This section looks for the biaxial strain in the (0001) plane at which Si3Sn (P3m1) has a mean nearest-neighbour distance of 2.4336 Å. A deviation of 0.0020 Å is allowed. The calculations use LAK in VASP. Results can be computed for -2, -1, 0, +1 and +2 %, but not for any other setting.

The search begins at -1 %. Here the result is 2.4278 Å.

So far the result is too low. Since stretching a crystal usually moves its atoms apart, the next setting should be 0 %. The run with 0 % gives 2.4383 Å. No setting meets the target of 2.4336 Å. It falls between the results for -1 % and 0 %, which are neighbours. Both results miss the tolerance. The best choice is 0 %, which gives 2.4383 Å. Linear interpolation puts the target at about -0.4 %.